**Finding the strain along [110] under uniaxial stress that gives MgAl2O4 (spinel) a chosen minimum direct gap**

We want to find the strain along [110] under uniaxial stress at which MgAl2O4 (spinel) has a minimum direct gap of 8.29 eV, give or take 0.01 eV. To get there we run HISS calculations in the unnamed plane-wave code. We took the structures as relaxed with r2SCAN and did not relax them again. The list of possible settings is short: -1, 0, +1 and +2 %. Nothing outside that list can be run.

At 0 %, our first calculation comes out at 8.38 eV.

That is too high, and from one run we can't tell which way to go. So we try +1 % as well, which gives 8.29 eV. This is close enough to 8.29 eV, and we can stop after two runs.